This search uses PBEsol in the unnamed plane-wave code to find out at which pressure the mean nearest-neighbour distance of Ba3B2As4 (P2_12_12_1) comes to 2.278 Å, within 0.002 Å. Runs can be done only at 0, 2, 4, 6 and 8 GPa, and at no other settings.

We start at 0 GPa, which gives 2.299 Å. The current value is too high. It is known that pressure usually brings the atoms closer together, so 4 GPa is the sensible next setting. It gives 2.263 Å. A straight line through the last two runs reaches the target at about 2.3 GPa. The nearest available setting is 2 GPa, which gives 2.278 Å. This result is within tolerance, and the search is done.